Using B3LYP in PySCF, the minimum direct gap of 8 crystals that contain copper is calculated one candidate at a time until one lies within 0.06 eV of 0.25 eV. The geometries were taken from an earlier relaxation with PBEsol. The following table lists the mean atomic mass of each candidate, which is already available.

<table>
<tr><th>candidate</th><th>structure</th><th>mean atomic mass (u)</th></tr>
<tr><td>ScCuS2</td><td>P3m1</td><td>43</td></tr>
<tr><td>CuCl</td><td>zinc blende</td><td>49</td></tr>
<tr><td>ZnCu2GeSe4</td><td>I-42m</td><td>73</td></tr>
<tr><td>AlCuTe2</td><td>P3m1</td><td>86</td></tr>
<tr><td>CuBr</td><td>zinc blende</td><td>72</td></tr>
<tr><td>CuCl</td><td>wurtzite</td><td>49</td></tr>
<tr><td>Cu3AgO2</td><td>R-3m</td><td>55</td></tr>
<tr><td>ZnCu2GeS4</td><td>I-42m</td><td>49</td></tr>
</table>

Among crystals that contain copper, a higher mean atomic mass has mostly gone with a smaller minimum direct gap in earlier results, and the search uses this as a guide.

A first calculation for CuCl (wurtzite) gives 2.11 eV. The result exceeds the target. The next candidate therefore has a higher mean atomic mass: AlCuTe2 (86 u), which gives 0.29 eV. This crystal satisfies the tolerance and is the one looked for, and the search concludes after two runs.